Find the pressure for which the density of Nb2ZnSe6 (P4_2/mnm) is 5.93 g/cm³, to within 0.03 g/cm³. The density comes from MACE-MPA-0 calculations in MACE 0.3.16. The available settings are 0, 2, 4, 6 and 8 GPa. There are no runs at any other setting.

Starting point: 6 GPa, which gives 6.06 g/cm³.

The value so far is too high. Since pressure raises the density, the next setting to try is 4 GPa, on the side that this points to. It gives 5.94 g/cm³. Inside the tolerance. The search finishes after two runs.